The search asks which of 13 point defects in crystals that contain phosphorus has a change in volume per atom of 2.53 %, within 0.10 %. The change in volume per atom is calculated with GFN1-xTB in tblite 0.8.0, one candidate at a time.

Values of the distance to the site's neighbours for all candidates, taken from earlier calculations, appear in the following table.

| candidate | crystal structure | defect | mean distance to neighbours (Å) |
|---|---|---|---|
| Al8As5P3 | Cm | C-doped, cell of 32 atoms | 2.08 |
| GaInAsP | P3m1 | 12.5% Hg | 2.57 |
| Al4AsP3 | R3m | S-doped, cell of 32 atoms | 2.40 |
| Al5As4P | I-4m2 | Sn-doped, cell of 50 atoms | 2.69 |
| Al2AsP | Cm | 8.33% Cd | 2.77 |
| Al4As3P | Pmm2 | Te-doped, cell of 32 atoms | 2.62 |
| AlGa3As3P | Cm | Si-doped, cell of 32 atoms | 2.35 |
| AlIn5P6 | P-4m2 | Zn-doped, cell of 48 atoms | 2.54 |
| Al2Ga4As3P3 | Pm | Sn-doped, cell of 24 atoms | 2.59 |
| Ga3AsP2 | Cm | 16.7% Hg | 2.66 |
| In5As4P | Cm | 6.67% Zn | 2.53 |
| GaB4P5 | Cm | Te-doped, cell of 30 atoms | 2.30 |
| Al3In2As3P2 | R3m | Te-doped, cell of 30 atoms | 2.61 |

For point defects in crystals that contain phosphorus, earlier results show that the distance to the site's neighbours and the change in volume per atom mostly rise together, with a larger distance to the site's neighbours usually meaning a larger change in volume per atom. This pattern guided which candidates were tried. For Zn-doped AlIn5P6, the first crystal tried, the result is 0.85 %. The result is too low. A crystal with a larger distance to the site's neighbours is chosen next, namely Sn-doped Al5As4P, with 2.69 Å, and the calculation gives 1.27 %. Being below the target, this calls for a larger distance to the site's neighbours. The next candidate is therefore Al2AsP with 8.33% Cd, whose distance to the site's neighbours of 2.77 Å leads to 2.55 %. This crystal is therefore the one the search was looking for, found after three runs.